Adjusting the biaxial strain in the (100) plane to reach a target volume per atom in Ba3ZrTi2O9 (Cmm2)

At which biaxial strain in the (100) plane does the volume per atom of Ba3ZrTi2O9 (Cmm2) reach 13.440 Å³, within 0.030 Å³? To answer this I ran calculations with PBEsol in VASP 6.6.1. Only the settings -0.8, 0, +0.8 and +1.6 % can be run, and no values in between.

A first run at 0 % gave a value of 13.503 Å³. It is known that stretching a crystal usually gives it more volume. As the value was too high, the next run used −0.8 %, and the result was 13.351 Å³. I was not able to find a setting that reaches the target. The results for −0.8 % and 0 %, which are adjacent among the available settings, bracket 13.440 Å³ without either being within the tolerance. The closest result is that of 0 %, 13.503 Å³. On a straight line between the two, the target would be reached at about −0.33 %.